Searching among crystals of space group I4mm for a chosen formation energy

Which of 10 crystals of space group I4mm has a formation energy of -0.528 eV/atom, within 0.020 eV/atom? To answer this, the formation energy of one candidate after another is calculated with rev-vdW-DF2 in CP2K.

The table below gives the mean nearest-neighbour distance of each candidate, taken from earlier calculations.

| candidate | mean nearest-neighbour distance (Å) |
|---|---|
| LaRhGe3 | 2.6110 |
| LaRhSi3 | 2.5511 |
| Hg2ICl | 2.6154 |
| Hg2IF | 2.4186 |
| Sc2Hf2CuAg3 | 2.8684 |
| Hg2IBr | 2.6939 |
| Sc2Hf2Cu3Ag | 2.8091 |
| LaGa3Rh | 2.6254 |
| WSiGe | 2.6438 |
| LaRhSn3 | 2.7760 |

Earlier results for crystals of space group I4mm show that those with a larger mean nearest-neighbour distance mostly have a higher formation energy. This trend guides the choice of the next candidate.

1. For Hg2IBr, the first candidate, the result is -0.499 eV/atom.
2. As the result exceeds the target, we turn to a crystal with a smaller mean nearest-neighbour distance, namely WSiGe (2.6438 Å), which yields -0.013 eV/atom.
3. The result for WSiGe moved away from the target, contrary to the rule of thumb, so the mean nearest-neighbour distance is evidently not all that counts. The search continues. Since the last result is too high, Hg2IF is chosen next for its smaller mean nearest-neighbour distance of 2.4186 Å. The calculation gives -0.738 eV/atom.
4. As the result falls short of the target, we turn to a crystal with a larger mean nearest-neighbour distance, namely LaRhSi3 (2.5511 Å), which yields -0.776 eV/atom.
5. Against the rule of thumb, LaRhSi3 gave a value further from the target. The mean nearest-neighbour distance alone does not decide the outcome, and the search goes on. To raise the value toward the target, we move to a larger mean nearest-neighbour distance with Hg2ICl, whose mean nearest-neighbour distance is 2.6154 Å. Its result is -0.528 eV/atom.

That value is close enough to the target of -0.528 eV/atom, so this crystal is the one sought.